Matching a wanted ionisation energy among films with (010) faces

Our task is to find, among 9 films with (010) faces, a crystal whose ionisation energy is 5.81 eV, within 0.06 eV. Each candidate is calculated in turn with PBEsol, using the unnamed code. For each candidate, the table lists the band gap from earlier calculations.

| candidate | crystal structure | film | band gap (eV) |
|---|---|---|---|
| Sc3GaIn2N6(010) | C2/m | 14.4 Å | 0.708 |
| Zn2SeS(010) | Cm | 9.7 Å | 2.074 |
| SrSnS3(010) | Pnma | 7.7 Å | 1.068 |
| Mg5Se2S3(010) | Cm | 8.2 Å | 2.962 |
| Ga5AsP4(010) | Cm | 7.8 Å | 1.071 |
| Al2In2PN3(010) | Cm | 8.8 Å | 0.871 |
| AlIn2Cu3O6(010) | C2/m | 4.7 Å | 0.326 |
| AlGa4InAs6(010) | Cm | 6.1 Å | 0.220 |
| CuPbAsO4(010) | P-1 | 11.4 Å | 2.023 |

We let earlier results for films with (010) faces guide the choice. In those, a larger band gap mostly came with a higher ionisation energy.

1. The first candidate is Sc3GaIn2N6(010), and its ionisation energy comes out as 4.10 eV.
2. Since we are below the target, we choose a crystal with a larger band gap. Mg5Se2S3(010), at 2.962 eV, gives 6.31 eV.
3. Too high, then, and so the next candidate should have a smaller band gap. We take Zn2SeS(010) (2.074 eV) and find 5.82 eV.

This value is within the tolerance, so this crystal is the one we wanted.